The task is to find, among 11 crystals that contain oxygen, one whose mean nearest-neighbour distance is 2.1481 Å to within 0.0090 Å. Each candidate is calculated separately with SevenNet-l3i5 in SevenNet 0.13.0.

The mean atomic mass of every candidate is already known and is listed below.

| candidate | mean atomic mass (u) |
|---|---|
| Ca2FeTeO6 (Fm-3m) | 35.96 |
| FePb2TeO6 (Fm-3m) | 69.38 |
| ZrHfPb2O6 (Pmm2) | 78.01 |
| NbAlO2 (R-3m) | 37.97 |
| Li16Sb2N8O (R-3) | 17.87 |
| LiAl2AgO4 (P-6m2) | 29.10 |
| TiMnO4 (Cmmm) | 27.80 |
| ZnCuO2 (Pmc2_1) | 40.23 |
| TiNb2RuO8 (P2/m) | 38.56 |
| Y2O3 (Pccn) | 45.16 |
| Co3O4 (Fd-3m) | 34.40 |

Earlier results for crystals that contain oxygen show that those with a higher mean atomic mass mostly have a larger mean nearest-neighbour distance. This guides the choice.

For the first candidate, Li16Sb2N8O, the calculation gives 2.0261 Å. The value falls short of the target, which points to a crystal with a higher mean atomic mass. NbAlO2 has 37.97 u, and its calculation gives 2.0715 Å. The linear estimate from the last two results is a mean atomic mass of about 71.88 u. Of the crystals left, FePb2TeO6, at 69.38 u, is nearest, and it gives 2.1513 Å. This is the crystal we were looking for, so the search ends here.